Using VASP at the revTPSS level, we looked for a crystal among 12 crystals of space group P-43m whose band gap is 0.93 eV, within 0.10 eV, one calculation at a time.

Previous calculations provide the mean nearest-neighbour distance for every candidate, listed below.

```
candidate  mean nearest-neighbour distance (Å)
In4SbAs3                                 2.684
Ga3AlAs4                                 2.456
In4Sb3P                                  2.700
Cd3HgTe4                                 2.840
TaSi3Ge4                                 2.442
GaAl3N4                                  1.905
GeSn3C4                                  2.088
TiSi3Ge4                                 2.437
Cu3AsS4                                  2.368
Hf3TiO8                                  2.002
SiC7                                     1.630
AlB3Sb4                                  2.360
```

The choice is guided by earlier results for crystals of space group P-43m: in these, a larger mean nearest-neighbour distance usually comes with a smaller band gap.

For In4SbAs3, the first candidate, the band gap is 0.00 eV.

Too low. A smaller mean nearest-neighbour distance should help, so TiSi3Ge4 (2.437 Å) comes next, giving 0.36 eV.

A straight line through the last two results puts the target at a mean nearest-neighbour distance of about 2.046 Å. Of those left, GeSn3C4 comes nearest (2.088 Å), and it gives 0.97 eV.

This crystal matches the target of 0.93 eV, and the search stops.